Using PBEsol in VASP, candidates from 8 films that contain hydrogen are calculated one after another to find an ionisation energy of 5.2 eV, within 0.1 eV.

Listed below is the band gap of every candidate, as obtained in earlier calculations.

| candidate | crystal structure | film | band gap (eV) |
|---|---|---|---|
| K2PtH4(100) | I4/mmm | 5.7 Å | 3.028 |
| SrAlGeH(11-20) | P3m1 | 8.5 Å | 0.526 |
| K2HBrO(100) | P2_1/m | 19.0 Å | 3.398 |
| NaLi2H3(10-10) | P-3m1 | 13.1 Å | 2.753 |
| Mg2OsH6(111) | Fm-3m | 3.8 Å | 3.774 |
| Sr2MgH5Br(10-10) | – | 9 Å, Br at the surface | 2.007 |
| La4H3N3(100) | P2/m | 6.0 Å | 1.546 |
| AlH3(001) | Pnnm | 8.6 Å | 2.091 |

The choice draws on earlier results for films that contain hydrogen: those with a larger band gap mostly show a higher ionisation energy.

The search opens with K2HBrO(100), which gives 4.5 eV. Too low. Next comes Mg2OsH6(111), whose band gap is larger, at 3.774 eV, and its result is 5.3 eV. That value lies close enough to 5.2 eV, and this crystal ends the search after two runs.